### Screening crystals with the rock-salt structure for a target lattice parameter a

Using CP2K with PBE+D4, I determine which of 11 crystals with the rock-salt structure has a lattice parameter a of 5.522 Å, to within 0.060 Å, by calculating one candidate after another.

Known beforehand is the mean atomic mass of each candidate, as listed here:

| candidate | mean atomic mass (u) |
|---|---|
| LiF | 13 |
| BaS | 85 |
| AgI | 117 |
| InP | 73 |
| GaS | 51 |
| LaAs | 107 |
| AgF | 63 |
| InN | 64 |
| LaS | 85 |
| NaCl | 29 |
| AgCl | 72 |

In earlier results for crystals with the rock-salt structure, the ones with a higher mean atomic mass have mostly shown a larger lattice parameter a. This guides which candidate I try next. I start with LaS. Its lattice parameter a comes out as 5.839 Å. The last value is too high. I continue with AgCl, whose mean atomic mass of 72 u is lower, and get 5.542 Å. This is the crystal sought. The search is complete.